Using HSE06@PBE in GPAW 26.7.0, we will search for the biaxial strain in the (0001) plane at which the minimum direct gap of CaAlSiH (P3m1) comes to 1.917 eV, allowing a deviation of 0.010 eV. For the geometry, the structures were taken as relaxed earlier with PBEsol. You cannot pick any value you like here. Runs are possible at -3, -2, -1 and 0 %, and at no other settings.

At −1 %, the first run comes out at 1.769 eV. This value is below the target, and one point alone does not show the direction to move. A second run at −3 % gives 1.920 eV. We are now within the tolerance, which ends the search after two runs. If we interpolate between the runs, the setting for exactly 1.917 eV comes out at about −2.96 %.